Among 16 crystals that contain gallium, a formation energy of -0.3571 eV/atom, within 0.0600 eV/atom, is sought. Each candidate is calculated in turn with HSE06 in VASP.

Earlier calculations give the mean nearest-neighbour distance for each candidate, as follows.

| candidate | structure | mean nearest-neighbour distance (Å) |
|---|---|---|
| Al2Ga4Sb3P3 | P3m1 | 2.46 |
| Na2AlGaTe4 | Pc | 2.74 |
| GaInCuAgSe4 | I-4 | 2.48 |
| Al5Ga3P4N4 | P1 | 2.03 |
| KGaO2 | R-3m | 2.19 |
| Ga3InAs4 | Pm-3m | 2.72 |
| Sc3Al4GaN8 | Cm | 1.93 |
| GaHgSbTe | R3m | 2.68 |
| Ga2BP3 | Imm2 | 2.11 |
| Al4GaSb2AsP2 | C2 | 2.46 |
| Ga4CdSb4S | R3m | 2.58 |
| AlGaCu2Se4 | I-4 | 2.41 |
| Ga4Te5Se | P1 | 2.54 |
| LaGaO3 | R-3c | 2.06 |
| Ga2Se3 | Cc | 2.39 |
| Na2AlGaS4 | I-4 | 2.39 |

The choice is guided by earlier results for crystals that contain gallium: a larger mean nearest-neighbour distance usually comes with a higher formation energy. The first candidate is Ga2Se3, with a formation energy of -0.7034 eV/atom. The result lies below the target, so Ga4Te5Se is tried next, as its mean nearest-neighbour distance is larger (2.54 Å). It gives -0.4651 eV/atom. The last two results, joined by a straight line, suggest a mean nearest-neighbour distance of about 2.61 Å. The nearest candidate still available is Ga4CdSb4S at 2.58 Å. It gives -0.3408 eV/atom. The result is within the tolerance. This crystal is the one sought, found after three runs.